Adjusting the pressure to set the volume per atom of GaAs (zinc blende)

We sought the pressure at which GaAs (zinc blende) had a volume per atom of 22.17 Å³, within 0.04 Å³, and answered the question with PBEsol in GPAW. No settings other than 0, 1, 2 and 3 GPa could be used for the runs.

The search began at 1 GPa, where the value came out at 22.72 Å³. So far the result had been too high. It is known that pressure lowers the volume per atom. The search therefore moved to 2 GPa, and this gave 22.43 Å³.

A straight line through the last two runs reached the target at about 2.9 GPa. The nearest available setting was 3 GPa, which gave 22.16 Å³. The result was therefore close enough to the target of 22.17 Å³, and no further runs were made.